## A screen of crystals of four elements by Young's modulus

Among 11 crystals of four elements, the search looks for one with a Young's modulus of 140.0 GPa (within 10.0 GPa). Each candidate is calculated separately with PBEsol in VASP. Previous calculations provide the formation energy of each candidate. They are summarised in the table below.

```
candidate            formation energy (eV/atom)
AlIn4As3P2 (C2)                           -0.25
Zn2Cd2Te3Se (C2)                          -0.43
SrMnSeO6 (P312)                           -1.75
CsRbCd2Br6 (Fm-3m)                        -1.35
BaCaLi2H6 (Fm-3m)                         -0.54
BaZrAl2O6 (P4/mmm)                        -3.00
ZnNiAs2Te2 (Pmn2_1)                       -0.05
NbCoIrRu (Pmmm)                           -0.34
Ca2TaAlO6 (P4/mmm)                        -3.11
Au2HgSiTe4 (I-42m)                        -0.03
YTaGe2O8 (I-4)                            -2.53
```

Among crystals of four elements, earlier results suggest that the Young's modulus mostly falls as the formation energy rises. The search uses this to choose the next candidate.

1. For the first candidate, ZnNiAs2Te2, the calculation gives 48.5 GPa.
2. Too low, so the next choice is BaCaLi2H6, whose formation energy is lower (-0.54 eV/atom). The result is 108.7 GPa.
3. To bring the result up, the search picks a crystal with a lower formation energy: CsRbCd2Br6 (-1.35 eV/atom). It gives 34.3 GPa.
4. With CsRbCd2Br6, the result went the wrong way. This shows that the formation energy is not the only factor, and the search continues from here. To bring the result up, the search picks a crystal with a lower formation energy: YTaGe2O8 (-2.53 eV/atom). It gives 225.6 GPa.
5. Drawing a straight line through the last two points gives a formation energy of roughly -2.00 eV/atom for the target, and the nearest remaining candidate, SrMnSeO6 (-1.75 eV/atom), yields 143.7 GPa.

With this result the search is complete. It took five runs in total.